One at a time, 16 crystals that contain aluminium are examined with MACE-MPA-0 in MACE 0.3.16 to find a crystal whose longitudinal speed of sound comes to 6.478 km/s, within 0.100 km/s.

The table below lists the candidates together with their volume per atom, as obtained in earlier calculations.

```
candidate      structure  volume per atom (Å³)
AlAg              P4/mmm                 16.76
AlCo2Ag            P-6m2                 13.38
Ba2NbAlO6         P4/mmm                 13.42
BaZrAl8             C2/m                 20.76
AlIn2AsN2           Imm2                 17.54
Nb2AlGa5            Cmmm                 15.67
Ti2AlCuO6             R3                 10.12
CrAlWC            P6_3mc                 12.41
Al9Ni              P-6m2                 15.69
AlGa2As2P           P3m1                 22.56
Al3AsP2             Imm2                 21.50
BaZrAl4Si2Ge2       P2/m                 21.44
ScAl3Ga4O12           P1                 10.76
AlGa2Sb2As          Imm2                 27.58
AlGaB2N4           P-42m                  8.34
BaZrAl4Si4          P2/m                 20.88
```

Earlier results for crystals that contain aluminium show that those with a larger volume per atom mostly have a lower longitudinal speed of sound, and this guides the choice among the candidates.

Calculated first, AlAg has a longitudinal speed of sound of 3.774 km/s.

The last result lies below the target, which points to a crystal with a smaller volume per atom. Ti2AlCuO6, at 10.12 Å³, produces 7.905 km/s.

The target should lie near a volume per atom of 12.41 Å³, by a straight line through the last two results. CrAlWC has 12.41 Å³, the nearest value left. The calculation gives 6.188 km/s.

Linear estimation gives a volume per atom of about 12.02 Å³ for the target. Among the candidates left, ScAl3Ga4O12 lies nearest at 10.76 Å³, and its result is 7.559 km/s.

The results gathered so far, read alongside the guiding rule, place the volume per atom of the sought crystal somewhere between 10.76 Å³ and 12.41 Å³. No untested candidate sits within those bounds, and so the search ends here. The closest value came from CrAlWC, with 6.188 km/s.